**Finding the thickness of a film with (100) faces that gives MgZnO2 (Pmn2_1) a chosen mean nearest-neighbour distance**

The aim is a mean nearest-neighbour distance of 1.9474 Å for MgZnO2 (Pmn2_1), within 0.0010 Å, and the setting to vary is the thickness of a film with (100) faces. Each run is a CHGNet 0.3.0+D3(BJ) calculation in the chgnet package. For this question I work with the settings 5, 6.6, 8.3 and 9.9 Å only, because those are the ones at which a run can be done.

The first run, at 8.3 Å, gives 1.9439 Å. The result lies below the target, and a second run is needed to find the direction. At 5 Å it comes out at 1.9278 Å. The last step went the wrong way, so I try 9.9 Å, on the other side. It gives 1.9480 Å. This is close enough to the target of 1.9474 Å, and the search ends after three runs.